For ZrSO (P4/nmm), the band gap depends on the thickness of a film with (100) faces. Using PBE in the unnamed code, we search for the thickness of a film with (100) faces that gives 2.04 eV, within 0.05 eV. Consider only 3.6, 9, 14.4 and 19.9 Å, since runs at any other setting are not possible here.

We begin at 19.9 Å and obtain 1.09 eV. The first value is too low, and it was obtained at an end of the range. Only one direction is left. Setting 14.4 Å gives 1.29 eV. We proceed further, to 9 Å, because the previous step fell short. It gives 1.60 eV. The change was in the right direction but insufficient. Continuing to 3.6 Å gives 2.05 eV. The tolerance is satisfied, and the search is complete.